## Looking among crystals of three elements for a given maximum atomic spin moment

We want to find, among 10 crystals of three elements, a crystal whose maximum atomic spin moment is 2.02 μB, allowing 0.06 μB. The maximum atomic spin moment is calculated for one candidate after another with vdW-DF-cx in VASP. From earlier calculations we already know the mean nearest-neighbour distance of every candidate. They are collected here.

| candidate | structure | mean nearest-neighbour distance (Å) |
|---|---|---|
| LiCrTe2 | P-3m1 | 2.7801 |
| Fe2Co3Ni3 | P-4m2 | 2.4518 |
| BaMn2In2 | I4/mmm | 2.9093 |
| CrCuTe2 | P-3m1 | 2.7574 |
| Fe2Ni3Pt3 | P-4m2 | 2.5757 |
| Co2WSi | Heusler | 2.4901 |
| BaMn2Sn2 | I4/mmm | 2.8680 |
| CrCo2Si | Heusler | 2.4154 |
| MnFe2Co | Pmmm | 2.4195 |
| CrAgTe2 | P-3m1 | 2.8121 |

For crystals of three elements, earlier results suggest that where the mean nearest-neighbour distance is larger, the maximum atomic spin moment is mostly larger as well. That points us toward the next candidate.

For MnFe2Co, the first candidate, the maximum atomic spin moment is 2.42 μB.

We are above the target, so we move to a smaller mean nearest-neighbour distance and take CrCo2Si (2.4154 Å). The result is 2.01 μB.

So this is the crystal in question, and no further candidates need to be checked.